### Matching a required band gap among crystals of space group P3m1 that contain selenium

The search is for a crystal among 13 crystals of space group P3m1 that contain selenium whose band gap is 0.9 eV, within 0.1 eV. Candidates are calculated one at a time with revTPSS in VASP 6.6.1. Before these calculations, the structures were relaxed with PBEsol.

For all candidates, the mean atomic mass is known beforehand. It is listed below.

```
candidate   mean atomic mass (u)
ZnHg3Se4                     123
NaPTeSe                       65
ZnCdSe2                       84
MgZnSe2                       62
ZnBe3Se4                      51
Mg3ZnSe4                      57
Cr3PtTe3Se                   102
Fe3PtTe3Se                   103
Hg2SeS                       128
Ni3PtTe3Se                   104
Zn2SeS                        60
ZnCd3Se4                      90
Cd2TeSe                      108
```

For crystals of space group P3m1 that contain selenium, previous results indicate that the band gap is mostly smaller where the mean atomic mass is higher. The search uses this to select candidates. The search starts with Zn2SeS, which gives 1.8 eV. Since the value is too high, ZnCdSe2 is chosen next for its higher mean atomic mass of 84 u. It yields 1.0 eV. It is thus the crystal that was looked for.